## How to pick, from crystals of space group R3m, a crystal with a chosen mean nearest-neighbour distance

Our question: among 8 crystals of space group R3m, which one has a mean nearest-neighbour distance of 2.437 Å, to within 0.020 Å? Each candidate is calculated separately with PBE in Quantum ESPRESSO.

Here is the mean atomic mass of each candidate, known before the search begins.

```
candidate   mean atomic mass (u)
La2CoNi                    98.86
In5As3P2                   86.08
Y2ScInN4                   49.20
In2AsN                     79.64
HfTi3NbN5                  48.50
Ti2Ta2NbC5                 61.06
CoNiRu2Si8                 45.37
Hf3V2CN4                   70.54
```

A useful pattern from earlier results: among crystals of space group R3m, a higher mean atomic mass mostly comes with a larger mean nearest-neighbour distance. We will use this as a guide.

First up is Hf3V2CN4, for which we obtain 2.183 Å.

To bring the value up toward the target, we try La2CoNi, with a higher mean atomic mass of 98.86 u. The result is 2.666 Å.

If the mean atomic mass and the result were linked by a straight line, the target would sit at about 85.43 u. We choose In5As3P2, whose mean atomic mass of 86.08 u is closest, and get 2.619 Å.

Too high. The next candidate should have a lower mean atomic mass, so we take In2AsN, at 79.64 u, and get 2.318 Å.

The search is now finished, and it has not found the crystal we were after. From the rule behind the search and the values computed so far, the mean atomic mass should fall between 79.64 u and 86.08 u. Checking the remaining candidates shows that none of them is in this range. The nearest result came from In2AsN, at 2.318 Å.